## Finding the biaxial strain in the (11-20) plane that gives MnTe (NiAs type) a chosen mean nearest-neighbour distance

Here the task is to find the biaxial strain in the (11-20) plane that brings the mean nearest-neighbour distance of MnTe (NiAs type) to 2.801 Å, with a tolerance of 0.001 Å. The runs are done with PBEsol in VASP. Runs are possible at 0, +1, +2 and +3 %, and at no other settings.

At 0 % I obtain 2.781 Å. I have a value that is too low. Because stretching a crystal usually moves its atoms apart, the next setting to try is +1 %, and it yields 2.788 Å. A linear estimate based on the last two runs points to about +2.9 %. At +3 %, the nearest available setting, the result is 2.801 Å. That meets the target 2.801 Å within the tolerance, and I stop.